For Fe2Co3Pt3 (P4mm), the task is to locate the strain along [100] under uniaxial stress that gives a uniaxial stress of -0.575 GPa, with a tolerance of 0.100 GPa. The runs are done with EAM in LAMMPS. Runs exist for -1, -0.5, +0.5 and +1 % and for no other settings, so the question has to be answered on this grid.

A first calculation at -1 % yields -1.004 GPa.

Our current result is too low. We know from physics that more stretching needs more tensile stress. This points to -0.5 % as the next setting, and the calculation gives -0.538 GPa.

Since this lies within the tolerance, no further runs are needed. In total the search took two runs.